**YInN2 (Cm): choosing the biaxial strain in the (010) plane to reach a target volume per atom**

The target is a volume per atom of 13.671 Å³ for YInN2 (Cm), with a tolerance of 0.040 Å³. We vary the biaxial strain in the (010) plane and calculate each setting with PET-MAD-S 1.6+D3(BJ) in UPET 0.3.1. For this question the available settings are 0, +1.2, +2.4 and +3.6 %. Intermediate values cannot be run.

The search begins at 0 %, with a result of 13.405 Å³.

The result so far is too low, and stretching a crystal usually gives it more volume. On that basis the search continues with +1.2 %, which returns 13.643 Å³.

The result lies within the tolerance, which completes the search after two runs.